For GaSe (R3m), I look for the biaxial strain in the (0001) plane that brings the in-plane stress to 1.1 GPa, with a tolerance of 0.2 GPa. Each run is a PBE+D3(BJ) calculation in GPAW. For this question, I am limited to -2, -1, +1 and +2 %.

I start with a run at −1 % and obtain −1.2 GPa.

My result is too low at this point. Since more stretching needs more tensile stress, the next setting should be +1 %. It gives 1.1 GPa.

This result lies within the tolerance of the target value, so no further run is needed.